**Dependence of the volume per atom of YRh2 (cubic Laves) on biaxial strain in the (001) plane**

This search addresses the biaxial strain in the (001) plane at which YRh2 (cubic Laves) attains a volume per atom of 17.93 Å³ (tolerance 0.01 Å³), using the chgnet package at the CHGNet 0.3.0 level. Runs could be performed at -2.25, -1.5, -0.75 and 0 % only.

The first run, at 0 %, gives 18.10 Å³. -0.75 % was tried next, because the value so far was too high and stretching a crystal usually gives it more volume. It gave 18.00 Å³.

The target is estimated at roughly -1.27 % by a straight line through the last two points. The calculation is performed at the nearest available setting, -1.5 %, giving 17.93 Å³. With this value, the target of 17.93 Å³ is reached within the tolerance after three runs, and the search was stopped.